Finding the biaxial strain in the (0001) plane that gives SiC (R3m) the wanted volume per atom

The goal is a volume per atom of 10.63 Å³ for SiC (R3m), within 0.05 Å³. We change the biaxial strain in the (0001) plane and calculate the volume per atom with PBE, using VASP 6.6.1. You can run the calculation at 0, +1.2, +2.4 and +3.6 %, but at no other setting.

The search starts at +3.6 %, with a result of 11.20 Å³. With +2.4 % we get 10.96 Å³. We chose this setting because the last value was too high and stretching a crystal usually gives it more volume. A straight line through the last two runs reaches the target at about +0.7 %. The nearest available setting is +1.2 %. It gives 10.73 Å³. That was the right direction, but we are not there yet. Next we run at 0 %. It gives 10.50 Å³. The target 10.63 Å³ lies between the results for 0 % and +1.2 %. These two settings are neighbours. Neither result is within the tolerance. The closest is +1.2 %, with 10.73 Å³. A straight line between the two results reaches the target at about +0.7 %.